My goal was to find, among 12 crystals of space group C2/m, one whose longitudinal speed of sound comes to 3.538 km/s within 0.100 km/s. I ran PET-OMat-S calculations in UPET 0.3.1 for one candidate at a time. For each candidate, the volume per atom is known from calculations done before:

```
candidate   volume per atom (Å³)
Y6ScAlN8                   13.58
AlIn4N5                    12.18
Pt2WSnS8                   22.23
Ni3RuSi8                   13.78
W5Mo3N8                    10.20
ZrHf2Sn3N8                 13.60
In2Ni3Bi2                  19.99
Li2ScGaO4                   9.83
HfW5N6                     11.11
NbAl6W                     15.57
SiSn                       27.63
TaNb2W3                    17.13
```

From what we already know about crystals of space group C2/m, a lower longitudinal speed of sound usually comes with a larger volume per atom. That guided the next pick.

1. I began with AlIn4N5 and found a longitudinal speed of sound of 6.217 km/s.
2. Too high. Next I took Pt2WSnS8, whose volume per atom is larger (22.23 Å³), and got 3.522 km/s.

So this one fits, and I did not need to look further.